Finding the share of Ag replaced by Zn that gives YAg (CsCl type) a set volume per atom

The volume per atom of YAg (CsCl type) depends on the share of Ag replaced by Zn. We look for the setting that gives 21.72 Å³, within 0.06 Å³. Each run uses PBEsol in GPAW. Only a fixed set of settings is available: 0, 33.3, 66.7 and 100 %.

The search starts at 0 %, with a result of 22.90 Å³. The first run used a setting at one end of the range and gave a value that is too high. Only settings on one side remain. The next run therefore uses 66.7 %, which gives 22.18 Å³.

We are closer but not there. So we continue to 100 % and get 21.73 Å³. The result is within the tolerance, so no further run is needed.